## Finding a crystal with a chosen refractive index among crystals of space group Pm

This search looks among 11 crystals of space group Pm for one whose refractive index is 2.331 within 0.030, calculating candidates one by one with r2SCAN in the unnamed code.

The candidates and their band gaps, known from earlier calculations, are listed below.

\begin{tabular}{lr}
\hline
candidate & band gap (eV) \\
\hline
Zr2As3PS12 & 1.423 \\
Al2GaB5N8 & 4.715 \\
Ba4ClF7 & 6.717 \\
Si7SnC8 & 1.845 \\
YScAlGaN4 & 2.234 \\
ZrTi3O8 & 3.375 \\
Y2Au2SO3 & 2.672 \\
SiC3N4 & 1.773 \\
Ge5SnN8 & 2.057 \\
Si7PbC8 & 1.218 \\
Si7GeC8 & 2.373 \\
\hline
\end{tabular}

Among crystals of space group Pm, a larger band gap has mostly gone with a lower refractive index in earlier results, which helped direct the search.

The first candidate is Si7PbC8, whose refractive index comes out as 2.723.

With the result too high, the search moves to ZrTi3O8, whose band gap of 3.375 eV is larger, and obtains 1.932.

From the last two results, a linear estimate suggests a band gap of about 2.287 eV. Among the remaining crystals, YScAlGaN4 (2.234 eV) lies nearest and gives 2.399.

Following a linear estimate of about 2.400 eV for the band gap, we choose Si7GeC8, the closest remaining candidate at 2.373 eV, and obtain 2.597.

Against the rule of thumb, the step to Si7GeC8 moved the result away from the target. The band gap is therefore not all that matters, and we carry on. Since the result lies above the target, we turn to a crystal with a larger band gap, namely Y2Au2SO3 (2.672 eV), which yields 2.331.

The search thus ends with this crystal as the one that was sought.